# Target density of NbNi3 (I4/mmm) and the corresponding biaxial strain in the (001) plane

This memo sets out a search for the biaxial strain in the (001) plane giving NbNi3 (I4/mmm) a density of 9.129 g/cm³ within 0.010 g/cm³, using PET-MAD-S 1.6 calculations in UPET. The settings that can be calculated are -1.5, -0.75, 0, +0.75 and +1.5 %. Values in between cannot be run.

At 0 % the result is 9.267 g/cm³. It is known that stretching a crystal usually lowers its density. As the present value is too high, the next run uses +1.5 %, which returns 9.126 g/cm³. That lies within tolerance, and no further runs are needed.